The film height of ZrTiSnSe6 (single layer) depends on the biaxial strain in its plane, and the task is to find the setting at which it equals 3.201 Å within 0.006 Å. All calculations use r2SCAN in the unnamed code. Only the settings -1.2, 0, +1.2 and +2.4 % are available for the runs.

The first calculation, at 0 %, gives 3.286 Å. Because the result is too high and a single run cannot reveal the direction to take, a further calculation follows at -1.2 %. It gives 3.327 Å. The last two runs define a straight line that crosses the target at about +2.5 %. Of the available settings, +2.4 % is closest, and it yields 3.199 Å. This result lies close enough to the target, so no further runs are needed.

Each of the runs mentioned above is listed in the table that follows, in the order of calculation.

```
strain (%)  height (Å)
0                3.286
-1.2             3.327
2.4              3.199
```